At which strain along [100] under uniaxial stress does the mean nearest-neighbour distance of AlGaIn2SbAs3 (Cm) come to 2.566 Å, within 0.001 Å? We answer this with PET-OMat-S calculations in UPET. Calculations are available only at -4.5, -3, -1.5 and 0 %.

The first run, at 0 %, gives 2.583 Å.

It is known that stretching a crystal usually moves its atoms apart. As the result was too high, the search moved to −3 % and obtained 2.566 Å.

The result meets the target of 2.566 Å within the tolerance, ending the search after two runs.